# CdS (zinc blende): finding the shear strain between [001] and [110] that gives the wanted band gap

This report tracks a search: we vary the shear strain between [001] and [110] for CdS (zinc blende) until its band gap reaches 1.415 eV within 0.008 eV, calculating with SCAN+rVV10 in VASP. At present the workflow accepts just the settings 0, +2.25, +4.5 and +6.75 %.

At +4.5 %, the first calculation yields 1.357 eV. Too low so far. To learn which way to go, we add a run at +2.25 %, which gives 1.412 eV. The result matches 1.415 eV within the tolerance, and the search stops after two runs.